# The formation energy of crystals that contain magnesium and the choice of a candidate

One at a time, candidates from 11 crystals that contain magnesium are calculated with PBE in VASP until one shows a formation energy of -0.83 eV/atom, within 0.07 eV/atom.

From earlier calculations, the mean nearest-neighbour distances of the candidates are as follows.

```
candidate,mean nearest-neighbour distance (Å)
MgHfTlAg (F-43m),3.0064
MgCdTe2 (Cm),2.8293
Mg3ZnTe3Se (R3m),2.6813
Mg4TeSe2S (I-42m),2.5507
MgMoH2O5 (P-1),1.5417
MgW2P2O10 (P1),1.6733
Mg3BiAs (Cmme),2.7338
MgSnP2 (I-42d),2.5467
MgCu2 (I4/mmm),2.5893
MgHg7O8 (P3m1),2.2049
MgZn4SnO6 (P3m1),2.0245
```

Among crystals that contain magnesium, a larger mean nearest-neighbour distance has mostly gone together with a higher formation energy in earlier results, and the choice of candidates follows this trend.

The first candidate is MgCdTe2, whose formation energy comes out as -0.66 eV/atom. To bring the value down, a crystal with a smaller mean nearest-neighbour distance is needed. Mg3ZnTe3Se, with 2.6813 Å, gives -0.84 eV/atom. With this result the search is complete after two runs, and this crystal is the one sought.